The question is which of 16 crystals that contain barium has a Young's modulus of 259.2 GPa within 9.0 GPa. To answer it, we calculate the Young's modulus with PBEsol in the unnamed plane-wave code, taking the candidates one by one. Each candidate's formation energy is already available from earlier calculations, and the table below sets these values out.

| candidate | structure | formation energy (eV/atom) |
|---|---|---|
| BaSrMg4Sb4 | P2/m | −0.7729 |
| BaCl2 | P-62m | −2.6476 |
| Ba3BPO3 | P6_3/mmc | −2.3195 |
| BaInIO2 | Cmcm | −1.9032 |
| Ba2Fe2Se2OF2 | I4/mmm | −1.9859 |
| Ba2HfTiO6 | P4/mmm | −3.3151 |
| BaSrTa2O6 | P4/mmm | −2.9740 |
| BaReF6 | R-3m | −2.7830 |
| Ba4PbO5 | I4/m | −2.2951 |
| Ba3Lu2O6 | I4/mmm | −3.0729 |
| BaCuSn3 | I4mm | −0.4585 |
| BaLi5 | P6/mmm | 0.0204 |
| Ba2CaTi3O9 | Cmmm | −3.2039 |
| Ba2TiPbO6 | Fm-3m | −2.4931 |
| Ba4CaO5 | I4/m | −2.6364 |
| BaLiAgGeSe4 | I-4 | −0.9272 |

Earlier results for crystals that contain barium show that those with a higher formation energy mostly have a lower Young's modulus, and this guides our choice among the candidates.

The first candidate is BaSrMg4Sb4, and the calculation gives a Young's modulus of 64.8 GPa. To raise the result, a candidate with a lower formation energy is selected: Ba3Lu2O6 (−3.0729 eV/atom), giving 108.0 GPa. As the last result is too low, we pick Ba2HfTiO6, whose formation energy of −3.3151 eV/atom is lower, and find 273.6 GPa. A straight line through the last two results puts the target at a formation energy of about −3.2940 eV/atom. Of the crystals left, Ba2CaTi3O9 comes nearest, with −3.2039 eV/atom, and it gives 262.6 GPa. Since this is within the tolerance of the target, this crystal is the one we were looking for.